### Finding the pressure that gives Ge2SnTe3 (P4/mmm) its target lattice parameter a

At which pressure does the lattice parameter a of Ge2SnTe3 (P4/mmm) hit 4.1581 Å, within 0.0100 Å? We find out by running PET-OMat-S calculations in UPET. We can run the calculations at 0, 2, 4, 6 and 8 GPa and at no other settings.

The first run, at 0 GPa, gives 4.3499 Å. So far the result is too high. We know that pressure usually shortens the lattice parameters, so that points to 4 GPa as the next setting. It gives 4.2357 Å.

A linear estimate from the last two points puts the target near 6.7 GPa, so we run the closest setting, 6 GPa, and get 4.1940 Å. The straight line through the two most recent runs hits the target around 7.7 GPa. At 8 GPa, the nearest available setting, we get 4.1589 Å. That result is within the tolerance, which wraps up the search after four runs.

To keep things easy to follow, all runs so far are collected below in the order they were done.

| pressure (GPa) | a (Å) |
|---|---|
| 0 | 4.3499 |
| 4 | 4.2357 |
| 6 | 4.1940 |
| 8 | 4.1589 |